### Worked exercise: finding the biaxial strain in the (001) plane that gives FePt (P4/mmm) a chosen density

Exercise: find the biaxial strain in the (001) plane for which the density of FePt (P4/mmm) equals 15.573 g/cm³ to within 0.006 g/cm³. We use MEAM, as implemented in LAMMPS. Runs are possible only at the settings -1, -0.5, 0, +0.5 and +1 %.

Start with a run at 0 %. This gives 15.621 g/cm³. The value so far is too high. We know that stretching a crystal usually lowers its density. This tells us which side to search. The next setting is +1 %, and it gives 15.570 g/cm³. The tolerance is met. The search took two runs. If we interpolate between the runs, the exact value 15.573 g/cm³ lies at roughly +0.941 %.